The aim is to find the strain along [100] under uniaxial stress at which Ba3ZrTi2O9 (Cmmm) has a volume per atom of 13.358 Å³, within 0.010 Å³. The volume per atom is calculated with rigid-ion Morse in LAMMPS. For this search, runs are limited to -1.6, -0.8, 0, +0.8 and +1.6 %.

A first calculation at -0.8 % gives 13.411 Å³.

The current value is too high. Since stretching a crystal usually gives it more volume, the next run moves to -1.6 %, which gives 13.356 Å³.

This meets the target of 13.358 Å³: at -1.6 % the value is 13.356 Å³. The search took two runs.